# Choice of share of Cd replaced by Ba for a required density in CdF2 (fluorite)

For CdF2 (fluorite), which share of Cd replaced by Ba gives a density of 5.358 g/cm³ within 0.070 g/cm³? Calculations with PBEsol in VASP 6.6.1 answer this. The run grid is fixed at 0, 25, 50, 75 and 100 %. Points between these settings cannot be run.

At 100 %, the first calculation gives 5.051 g/cm³.

Too low on the first run, which used an end setting. The remaining settings all lie on one side. Next: 75 %. Result: 5.339 g/cm³.

This falls within the tolerance, and the search is done.